In this exercise we ask at which biaxial strain in the (0001) plane the band gap of Hf4Se7S (P3m1) reaches 0.579 eV, within 0.020 eV. We answer the question with r2SCAN calculations in GPAW. Before these calculations, all structures were relaxed with a different method, rev-vdW-DF2. You are limited to the settings -1, 0, +1 and +2 %, and no runs can be made at values in between.

Our first run is at +2 %, and it comes out at 0.899 eV.

Since the first run already sat at an end of the range and came out too high, the search can only move the other way. +1 % gives 0.868 eV.

The result improved but did not reach the target, so we continue to -1 %, where the calculation gives 0.565 eV.

Since the value now falls within the tolerance, no further runs are needed, and the search finishes after three runs.

For an exact value of 0.579 eV, interpolation between the runs gives a setting of about -0.91 %.